We search 11 crystals of the Cu3Au type that contain arsenic for a density of 2.8 g/cm³ within 0.1 g/cm³, calculating each candidate separately with PBE in VASP 6.6.1. Each candidate comes with a known mean atomic mass, listed below.

```
candidate  mean atomic mass (u)
Ca3As                        49
BeAs3                        58
BAs3                         59
Zn3As                        68
CuAs3                        72
MoAs3                        80
Sn3As                       108
Mo3As                        91
AlAs3                        63
Sb3As                       110
GaAs3                        74
```

This trend holds for crystals of the Cu3Au type that contain arsenic in earlier results: as the mean atomic mass gets higher, the density mostly gets higher. It guides which candidate comes next. For MoAs3, the first candidate, the calculation yields 7.6 g/cm³. That is too high, so the next candidate has a lower mean atomic mass: Ca3As, at 49 u. It gives 2.8 g/cm³. This crystal meets the target, and the search ends.